### Tuning the strain normal to the plane of SrCaO2 (R-3m) by changing the biaxial strain in the (0001) plane

Here we want to know what biaxial strain in the (0001) plane brings the strain normal to the plane of SrCaO2 (R-3m) to 0.609 %, within a tolerance of 0.100 %. Each step is a calculation with HSE06 using VASP 6.6.1. For this question, the allowed settings are -2, -1, +1 and +2 %. A run at any other setting is not possible.

Starting at +2 %, the result is -1.107 %. So far the value is too low. Since a crystal that is stretched in a plane usually gets thinner across it, the next setting should lie on the side this points to, so we try -1 %. It gives 0.568 %. That is within the tolerance of the target, so the search is finished.